**Which of the films that contain nitrogen has the wanted ionisation energy?**

The task: find, among 8 films that contain nitrogen, a crystal whose ionisation energy is 3.408 eV, within 0.100 eV. Each candidate gets its own PBE calculation in VASP. The next table collects the mean nearest-neighbour distance for each candidate, as found in earlier calculations.

| candidate | crystal structure | film | mean nearest-neighbour distance (Å) |
|---|---|---|---|
| CaCN2(11-20) | R-3m | 7.4 Å | 1.5215 |
| Ca2NCl(11-20) | P-3m1 | 5.4 Å | 2.3864 |
| Al3GaPN3(11-20) | P3m1 | 4.9 Å | 1.9139 |
| Ga2InN3(100) | Cmc2_1 | 10.0 Å | 1.9539 |
| GaIn2N3(100) | I-4m2 | 6.9 Å | 2.0370 |
| BN(11-20) | wurtzite | 6.4 Å | 1.4962 |
| Sc2AlN3(001) | Immm | 18.5 Å | 2.1093 |
| Sc5GaN6(100) | C2/m | 13.5 Å | 2.1892 |

The choice follows a trend seen in earlier results for films that contain nitrogen. Those with a larger mean nearest-neighbour distance mostly have a lower ionisation energy. First we calculate CaCN2(11-20), which gives an ionisation energy of 4.657 eV. Since the value lies above the target, we move to a larger mean nearest-neighbour distance and take Al3GaPN3(11-20), at 1.9139 Å. It yields 5.109 eV. The value for Al3GaPN3(11-20) departs from the target, against expectation. We keep in mind that the mean nearest-neighbour distance is only a guide, and go on. We need a lower value, so we choose Ca2NCl(11-20), with a larger mean nearest-neighbour distance of 2.3864 Å. Its result is 2.683 eV. A straight line through the last two results puts the target at a mean nearest-neighbour distance of about 2.2452 Å. Of the candidates left, Sc5GaN6(100) comes nearest (2.1892 Å), and it gives 3.503 eV. That value matches the target, 3.408 eV, and the search ends after four runs.